The runs below search 9 crystals of space group C2/m that contain sulfur for one whose effective electron mass is 0.29 mₑ, allowing 0.01 mₑ either way. Each run covers one candidate and uses PBE in CP2K. Listed below is the minimum direct gap for each candidate, known from calculations carried out earlier.

```
candidate  minimum direct gap (eV)
TlAu3S2                      0.744
TaPb2BiS6                    0.656
Sr2PtSO6                     2.066
YTaPb2S6                     0.798
Pb6SeS5                      0.409
RbAu3S2                      1.411
TiPt2SnS8                    0.703
Pb2SO5                       3.188
TaPb2SbS6                    0.442
```

Among crystals of space group C2/m that contain sulfur, earlier results suggest that a larger minimum direct gap mostly goes with a larger effective electron mass. The search uses this to choose the next candidate.

1. The first candidate is TiPt2SnS8, and its effective electron mass comes out as 0.41 mₑ.
2. That is above the target. The next candidate therefore has a smaller minimum direct gap: Pb6SeS5, at 0.409 eV, which gives 0.15 mₑ.
3. By a linear estimate from the last two results, the target corresponds to a minimum direct gap near 0.567 eV. The closest remaining candidate is TaPb2BiS6 (0.656 eV), which yields 0.29 mₑ.

It matches the target of 0.29 mₑ, so the search ends here.